The aim of this part of the work was to locate the biaxial strain in the (0001) plane for which the elastic constant C11 of InAgO2 (R-3m) equals 147.7 GPa within a tolerance of 2.0 GPa. The calculations were carried out with PBEsol in Quantum ESPRESSO 7.5. Since runs are possible only at 0, +1.5, +3 and +4.5 %, the answer is restricted to these values.

The first calculation, at 0 %, gives 172.7 GPa. With the first run at the edge of the range giving too high a value, the search could continue in one direction only, and the run at +1.5 % then gave 160.2 GPa. Drawing a straight line through the last two points suggests that the target is reached at roughly +3.0 %. At the nearest available setting, +3 %, the calculation yields 147.7 GPa. This value lies within the tolerance, so the search was complete after three runs.